For WMoN2 (P3m1), we look for the biaxial strain in the (11-20) plane that brings the mean nearest-neighbour distance to 1.995 Å, to within 0.002 Å, using AM05 calculations in SIESTA 5.4.2. Runs can be done only at -0.75, 0, +0.75 and +1.5 %, and at no other settings.

First up is 0 %, giving 1.984 Å.

The value so far is too low. Since stretching a crystal usually moves its atoms apart, the next run uses +1.5 %, which gives 2.009 Å.

A straight line through the last two runs reaches the target at about +0.66 %. The nearest available setting is +0.75 %, which gives 1.996 Å.

That is within tolerance of the target, so the search stops here after three runs.